The question was which biaxial strain in the (0001) plane gave SiGe (R3m) a maximum zone-centre phonon frequency without LO shift of 475.4 cm⁻¹, within 0.9 cm⁻¹. It was answered with calculations using r2SCAN in the unnamed plane-wave code. The workflow allowed runs at -0.5, 0, +0.5 and +1 % and at no other settings.

The search began at 0 %, which gave 469.6 cm⁻¹. Being too low, the first result alone did not indicate which way to move. A second run at +0.5 % gave 463.7 cm⁻¹. A linear estimate from the last two runs put the target at about −0.49 %, so the next run was made at the nearest available setting, −0.5 %. It gave 475.4 cm⁻¹. The result lay close enough to the target of 475.4 cm⁻¹, so the search stopped here.

Each run from the steps above appears in the table below, listed in the order of execution.

```
strain (%)	max. phonon at Γ, no LO shift (cm⁻¹)
0	469.6
0.5	463.7
-0.5	475.4
```